Which of 12 crystals of space group R3m has a minimum direct gap of 2.3 eV, within 0.1 eV? The minimum direct gap is calculated for one candidate at a time, with PBEsol in SIESTA. These calculations start from structures that had already been relaxed with r2SCAN. The candidates and their known values of the mean atomic mass are given below.

| candidate | mean atomic mass (u) |
|---|---|
| ScBiO3 | 60.4 |
| LuScO3 | 53.6 |
| MgScGaO4 | 29.0 |
| Ti2Si3C5 | 24.0 |
| Al7As6P | 47.8 |
| Ga3B2As5 | 60.5 |
| AlGa3TlP5 | 59.5 |
| GaInP2 | 61.6 |
| Ga6InN7 | 45.1 |
| Ga3AlN4 | 36.5 |
| AlGa3P4 | 45.0 |
| B2SbAs | 54.6 |

Earlier results indicate that, for crystals of space group R3m, the minimum direct gap is mostly smaller where the mean atomic mass is higher. The choice of candidates follows this pattern.

First in line is B2SbAs, with a calculated value of 1.2 eV. The result lies below the target. The next candidate therefore has a lower mean atomic mass: AlGa3P4, at 45.0 u, which gives 1.8 eV. Next comes Ga3AlN4, whose mean atomic mass of 36.5 u is closest to the linear estimate of 37.0 u. Its result is 2.3 eV. This is the crystal that was sought, and no further candidates need to be checked.